The aim is to find, among 9 crystals of space group I-4m2, a crystal whose effective electron mass is 0.12 mₑ within 0.01 mₑ. We use AM05 in SIESTA 5.4.2 and calculate one candidate at a time.

Earlier calculations give the band gap for every candidate, as listed here.

| candidate | band gap (eV) |
|---|---|
| Al3Sb2As | 1.0 |
| Al2In3P5 | 1.3 |
| Al2In3N5 | 0.6 |
| Al2In3As5 | 0.4 |
| Zn5TeSe2S2 | 1.2 |
| MgZn4O5 | 1.2 |
| Zn4CdO5 | 0.5 |
| NaLiLu2O4 | 4.0 |
| Mg4PNCl2 | 1.5 |

In earlier results for crystals of space group I-4m2, a larger band gap usually came with a larger effective electron mass. The search makes use of this.

For Al2In3N5, the first candidate, the effective electron mass is 0.09 mₑ. Too low, so we pick a larger band gap. For Al3Sb2As, with 1.0 eV, we get 0.12 mₑ. So this is the crystal that matches the target of 0.12 mₑ, and the search ends.